Which biaxial strain in the (100) plane gives AlGaAsP (Pmm2) a volume per atom of 22.23 Å³, within 0.04 Å³? Calculations with PBEsol, carried out in Quantum ESPRESSO, settle this. The accessible settings are limited to 0, +0.75, +1.5 and +2.25 %.

The initial run is made at 0 % and gives 21.49 Å³. Because stretching a crystal usually gives it more volume, the search can respond to a value that is too low in a definite way. It continues with +0.75 %. That run gives 21.72 Å³. Fitting a straight line through the last two runs suggests about +2.41 %. At +2.25 %, the nearest available setting, the value is 22.20 Å³. With this value the target is reached within the tolerance. The search is complete.